The aim is to find the share of Mo replaced by W at which the bulk modulus of Mo (bcc) comes to 286 GPa, within 2 GPa, using r2SCAN calculations in VASP 6.6.1. The accessible settings are limited to 0, 25, 50, 75 and 100 %, and no intermediate values can be run.

The search starts at 100 %, which gives 321 GPa. With the first run at the end of the available range and its result too high, all remaining candidates lie on one side. 50 % is tried next and gives 297 GPa. Using a straight line through the last two runs, the estimate is about 27 %. The nearest setting, 25 %, yields 285 GPa. This meets the target of 286 GPa within the tolerance, and no further runs are needed after three runs.